The goal is a minimum optical phonon frequency of 103 cm⁻¹, within 1 cm⁻¹, for Si (P6_3/mmc). The setting to adjust is the strain along [0001] under uniaxial stress, and each run uses PBEsol in Quantum ESPRESSO. The settings that can be run are 0, +0.8, +1.6 and +2.4 %, and nothing in between.

We start at +1.6 % and obtain 101 cm⁻¹.

With the result below the target and only one run done, the direction is unclear. A run at +2.4 % gives 104 cm⁻¹.

Since this is within the tolerance, no further runs are needed. In total the search took two runs.